# Looking through crystals of two elements for a given elastic constant C44

Which of 14 crystals of two elements has an elastic constant C44 of 115 GPa, within 4 GPa? To find out, the elastic constant C44 is calculated with PET-OMat-S in UPET for one candidate at a time. Earlier calculations provide the volume per atom of every candidate. These values are collected in the following table.

| candidate | volume per atom (Å³) |
|---|---|
| Si2Sn3 (R3m) | 29.6 |
| NiRu3 (P-6m2) | 13.2 |
| Co3Pd (Cu3Au type) | 12.1 |
| PbSe (rock salt) | 30.0 |
| Ta6Al7 (R-3m) | 16.3 |
| TiCu (WC type) | 14.4 |
| Li3Sb (P6_3/mmc) | 19.8 |
| YSn3 (Cu3Au type) | 26.4 |
| CdO (wurtzite) | 17.1 |
| LiHg (CsCl type) | 18.5 |
| Nb5C6 (P6_3/mcm) | 12.2 |
| Ga5Mo2 (P4/mbm) | 16.3 |
| CaSn3 (Cu3Au type) | 27.2 |
| Si3Sb4 (I-43d) | 27.6 |

We know from earlier results that, within crystals of two elements, a larger volume per atom usually comes with a lower elastic constant C44, and we let this guide the choice. We begin with CaSn3, whose elastic constant C44 comes out at 21 GPa. Too low. Following the rule of thumb, we move to a smaller volume per atom and calculate Co3Pd (12.1 Å³), which gives 123 GPa. The linear estimate from the last two results is a volume per atom of about 13.3 Å³. Among the remaining crystals, NiRu3, with 13.2 Å³, is nearest, and its value is 114 GPa. Since the result falls within the tolerance, the search ends with this crystal.